We seek the biaxial strain in the (110) plane that brings the density of Ga2CdSe4 (I-4) to 5.20 g/cm³, within 0.01 g/cm³, using SevenNet-l3i5+D3(BJ) calculations in SevenNet 0.13.0. Restriction: the setting is limited to -1, 0, +1 and +2 %.

Starting at −1 %: 5.32 g/cm³. The value is too high. Given that stretching a crystal usually lowers its density, the appropriate next setting is 0 %. The run with 0 % gives 5.26 g/cm³.

Estimate (straight line, last two runs): +1.0 %. Available setting closest to it: +1 %, with 5.20 g/cm³. The target is 5.20 g/cm³, and this result is within the tolerance. Total: three runs.